The search covers 13 films with (001) faces and seeks an electron affinity of 3.734 eV, within 0.100 eV. Each step is one PW91 calculation in GPAW. The geometries come from a prior relaxation with PBEsol. Known band gaps of the candidates, from earlier calculations:

| candidate | crystal structure | film | band gap (eV) |
|---|---|---|---|
| Si2Te3O10(001) | – | 9 Å, Si at the surface | 3.34 |
| ZnP2(001) | P4_12_12 | 13.8 Å | 1.47 |
| Li2HIO(001) | Pnma | 6.5 Å | 3.95 |
| MgZr2O5(001) | Cmcm | 15.6 Å | 3.59 |
| Ti2SO3(001) | – | 9 Å, S at the surface | 2.00 |
| ZnO(001) | rock salt | 14.9 Å | 0.87 |
| ZrTiO4(001) | P2/c | 12.7 Å | 2.27 |
| PbSe(001) | rock salt | 9.2 Å | 0.69 |
| MnO2(001) | rutile | 5.7 Å | 0.17 |
| Te3Se2O10(001) | – | 9 Å, Se at the surface | 2.38 |
| TeO2(001) | – | 9 Å, Te at the surface | 2.44 |
| TiO2(001) | – | 9 Å, O at the surface | 2.67 |
| PbTe(001) | rock salt | 16.1 Å | 0.86 |

Earlier results for films with (001) faces show that those with a larger band gap mostly have a smaller electron affinity. This guides the choice. ZnP2(001) is calculated first and gives 3.568 eV. The value falls short of the target, so the choice moves to a smaller band gap. PbTe(001) (0.86 eV) gives 3.553 eV. Against the rule of thumb, the result for PbTe(001) lies further from the target. Band gap alone does not decide the outcome, and the search goes on. To raise the result, the next crystal has a smaller band gap: PbSe(001), 0.69 eV, giving 3.723 eV. That is the crystal we were looking for, found after three runs.